Al3InAs4 (R3m): matching a target mean nearest-neighbour distance through the biaxial strain in the (0001) plane

The task was to find the biaxial strain in the (0001) plane that brought the mean nearest-neighbour distance of Al3InAs4 (R3m) to 2.5144 Å, within 0.0008 Å. Each run was a SevenNet-l3i5 calculation done in SevenNet. We could only run calculations at -1.6, -0.8, 0, +0.8 and +1.6 %, so we limited the search to these settings.

The first run, at 0 %, gave 2.5075 Å. At this point the value was too low. We knew that stretching a crystal usually moves its atoms apart, so we chose +1.6 % as the next setting, on the side that this pointed to. It gave 2.5146 Å.

This result was within the tolerance. At +1.6 %, the value was 2.5146 Å, close enough to 2.5144 Å, after two runs. Between the runs, an interpolation gave about +1.555 % as the setting for exactly 2.5144 Å.